Among 8 crystals with the rock-salt structure that contain carbon, the task is to identify a crystal whose density equals 6.5 g/cm³ within 0.3 g/cm³. Each candidate in turn is calculated with LAK in VASP.

The known values of the mean atomic mass for the candidates are collected in the following table.

```
candidate,mean atomic mass (u)
MoC,54.0
TaC,96.5
TiC,29.9
NbC,52.5
VC,31.5
GeC,42.3
ZrC,51.6
HfC,95.3
```

For crystals with the rock-salt structure that contain carbon, it is known from earlier results that the mean atomic mass and the density mostly rise together: those with a higher mean atomic mass tend to have a higher density. This served as a guide in choosing.

For NbC, the first candidate, the density is 7.6 g/cm³. Since the result lies above the target, the next candidate should have a lower mean atomic mass. This is GeC, with 42.3 u, and its calculation gives 6.8 g/cm³. With this result the search is complete: this crystal is the one that was looked for, and it took two runs to find it.